## How we set the band gap of KAg2PS4 (I-42m) by changing the share of P replaced by Nb

We wanted to find the share of P replaced by Nb at which KAg2PS4 (I-42m) had a band gap of 1.226 eV, give or take 0.020 eV. For that we ran PBE in GPAW. Only the settings 0, 33.3, 66.7 and 100 % are admissible for the calculations.

The first run, at 33.3 %, gave 1.135 eV. The value was below the target, but a single point did not show the direction, so we tried 66.7 % next and got 1.015 eV. Joining the last two results with a straight line pointed to about 8 % for the target. The run at 0 %, the nearest available setting, gave 1.214 eV. That fell inside the tolerance, and we were done after three runs.